Computational screening of crystals that contain carbon by density

Using UPET 0.3.1 with PET-OMat-S, density is calculated candidate by candidate to find which of 10 crystals that contain carbon reaches 7.9 g/cm³ within 0.3 g/cm³.

Known values of mean atomic mass for all candidates are given in the following table.

```
candidate           mean atomic mass (u)
Nb4CN2 (I-4m2)                      58.8
NbVC2 (P-6)                         42.0
Zr2PC (P-3m1)                       56.4
ZrMoCN (P3m1)                       53.3
LuAu2B2C (I4/mmm)                  100.4
TaAl5Si2C4 (P-3m1)                  35.0
Si4Ge3C (P-43m)                     42.8
Zr2Hf4CN5 (Cm)                      81.5
SiSnC2 (P-4m2)                      42.7
NbV4C5 (I4/mmm)                     35.7
```

Earlier results for crystals that contain carbon indicate that those with a higher mean atomic mass mostly have a higher density, which is used to guide the search. First in line is SiSnC2, with a density of 5.4 g/cm³. Next is Nb4CN2, whose mean atomic mass of 58.8 u is higher. Its result is 7.9 g/cm³. Matching the target of 7.9 g/cm³, this crystal is the one sought, found after two runs.